Among 11 crystals of four elements, we look for one whose volume per atom is 22.5 Å³, to within 0.6 Å³. Each candidate is calculated in turn with r2SCAN+rVV10, using the unnamed plane-wave code. The mean atomic mass is already known for all candidates. It is listed in the following table.

| candidate | structure | mean atomic mass (u) |
|---|---|---|
| Ca2ZrTiO6 | P4/mmm | 31.5 |
| ScGeSbTe4 | R3m | 107.1 |
| Zn5CdTe3Se3 | P3m1 | 88.3 |
| CaCdSi2O6 | C2/c | 30.5 |
| Sr2TiSnO6 | I4/m | 43.8 |
| YSc2In2N5 | Imm2 | 47.8 |
| Ga3BiTe2Se4 | Cm | 98.9 |
| SiSnPb2O8 | Cmm2 | 57.4 |
| Al3NiPtRu | P4mm | 72.6 |
| HfTi2GeO8 | Pmm2 | 39.6 |
| RbKAl2H8 | Cmmm | 15.5 |

For crystals of four elements, previous results indicate that the mean atomic mass and the volume per atom tend to rise together, those with a higher mean atomic mass mostly having a larger volume per atom. We use this to pick candidates.

First we calculate ScGeSbTe4, which gives 30.1 Å³.

The result lies above the target. We therefore turn to a crystal with a lower mean atomic mass, namely Al3NiPtRu (72.6 u), and obtain 13.0 Å³.

A straight line through the last two results puts the target at a mean atomic mass of about 91.8 u. Of the remaining candidates, Zn5CdTe3Se3 comes nearest, at 88.3 u, and it gives 26.2 Å³.

At this point the search ends without a match. The results so far, together with the rule that guided the search, indicate that the crystal we want should have a mean atomic mass between 72.6 u and 88.3 u. None of the untried candidates falls in that range. The closest result came from Zn5CdTe3Se3, at 26.2 Å³.